Crystals of four elements: screening by mean nearest-neighbour distance

Target mean nearest-neighbour distance: 2.1135 Å, within 0.0300 Å. Candidates: 10 crystals of four elements. Calculated one by one, SevenNet-l3i5, SevenNet 0.13.0.

Candidates and their mean atomic mass, known in advance:

| candidate | mean atomic mass (u) |
|---|---|
| LaCuTeO (P4/nmm) | 87 |
| Sr2CaTa3O9 (P4/mmm) | 60 |
| Co2CuAg2Ir7 (Pm) | 145 |
| Al3Ni2Cu3Pd4 (P3m1) | 68 |
| Sr2ReGeO6 (P-3m1) | 53 |
| Mn2FeCoB4 (Pm) | 33 |
| K2TaSbO6 (P4/mmm) | 48 |
| MgAg2GeTe4 (I-42m) | 103 |
| Li2NbPO6 (R3) | 23 |
| Sr2MgTeO6 (Fm-3m) | 42 |

For crystals of four elements, a higher mean atomic mass mostly goes with a larger mean nearest-neighbour distance. That is from earlier results. We use it to pick the next candidate. Began with LaCuTeO, which gives 2.5324 Å. The value is too high. With a lower mean atomic mass of 33 u, Mn2FeCoB4 is next and gives 1.9641 Å. Linear estimate for mean atomic mass: 47 u. K2TaSbO6 is closest among those left, with 48 u. Value 2.1742 Å. Linear estimate: mean atomic mass near 44 u. Nearest remaining candidate is Sr2MgTeO6, at 42 u. Got 2.1302 Å. So this crystal meets the target of 2.1135 Å. Search finished after four runs.